We look for the share of Ga replaced by Sc that gives ZnGa2O4 (spinel) a lattice parameter a of 8.46 Å, within 0.02 Å, using PBE calculations in the unnamed code. The settings that can be run are 0, 25, 50, 75 and 100 %, and nothing in between.

Starting at 75 %, the result is 8.72 Å. The value is too high. One run alone does not tell the direction, so we try 100 % next and get 8.80 Å. That moved away from the target. Turning to the other side, a run at 50 % gives 8.63 Å. Continuing in the same direction, a run at 25 % yields 8.54 Å. From a linear estimate based on the last two runs, the target lies near 3 %. The closest setting we can use is 0 %, giving 8.45 Å. This result lies within the tolerance, and the search ends here.